**ZrNi5 (F-43m): mean nearest-neighbour distance against biaxial strain in the (111) plane**

Aim: find the biaxial strain in the (111) plane at which ZrNi5 (F-43m) has a mean nearest-neighbour distance of 2.465 Å, within 0.003 Å. Method: PET-OMat-S, run in UPET. No setting other than -2.4, -1.6, -0.8 and 0 % can be run.

The first run, at -1.6 %, gives 2.458 Å.

So far the result is too low. It is known that stretching a crystal usually moves its atoms apart. The search therefore moves to -0.8 %, which gives 2.473 Å. Closest result: -1.6 %, at 2.458 Å. It is still outside the tolerance. The target of 2.465 Å falls between the results for the neighbouring settings -1.6 % and -0.8 %, and a straight line between them reaches it at about -1.23 %. No setting fits.